I looked for the share of Sc replaced by In at which the volume per atom of ScN (zinc blende) reaches 13.882 Å³, within 0.070 Å³, by calculating it with LDA in SIESTA. Only 0, 25, 50, 75 and 100 % can be used as settings.

I started at 25 %, which gives 14.209 Å³. The first result exceeds the target. To find out which way to go, I made a second run at 50 % and obtained 14.573 Å³. Drawing a straight line through the two most recent results puts the target at roughly 3 %. The nearest setting I can use is 0 %. It gives 13.892 Å³. The value is within the tolerance, so the search was complete after three runs.